**Screening crystals that contain tellurium for elastic constant C13**

Which of 8 crystals that contain tellurium has an elastic constant C13 of 37.1 GPa, to within 0.3 GPa? The elastic constant C13 is obtained candidate by candidate from PBEsol calculations in Quantum ESPRESSO.

Values of volume per atom for the candidates, obtained in earlier calculations, are collected in the table below.

```
candidate   structure  volume per atom (Å³)
Zn3TeSeS         P3m1                23.062
MgCdTe2           R3m                33.847
Zn6Te3Se2S       P3m1                24.550
Cd2TeSe          P3m1                31.233
Cd2HgTe3         P3m1                34.511
Mg3Te2S          P3m1                29.401
ZnCd3TeSe3       P3m1                28.164
ZnBeHgTe3        P3m1                28.078
```

The choice of candidates rests on a trend seen in earlier results for crystals that contain tellurium, where a larger volume per atom mostly comes with a lower elastic constant C13. The first candidate is ZnBeHgTe3, with an elastic constant C13 of 32.4 GPa. This is too low, so a crystal with a smaller volume per atom is taken next: Zn3TeSeS, whose volume per atom is 23.062 Å³. It gives 37.0 GPa. The result matches the target of 37.1 GPa within the tolerance, so this is the crystal that was looked for.